The biaxial strain in the (001) plane at which the volume per atom of Ba3Ti2TaO9 (P4/mmm) comes to 13.387 Å³, within 0.030 Å³, is sought. Calculations were performed with MACE-MPA-0 in MACE 0.3.16. No settings other than -2, -1, 0, +1 and +2 % were considered in the calculations.

A first run is made at 0 %. It gives 13.649 Å³. The next run used -1 %, which gave 13.508 Å³. This setting was chosen on the side indicated by physics, since stretching a crystal usually gives it more volume and the preceding value was too high.

The target is estimated at about -1.9 % by a straight line through the two latest runs. The nearest setting that can be used is -2 %, and it gives 13.375 Å³. This value lies within the tolerance, so the search was concluded after three runs.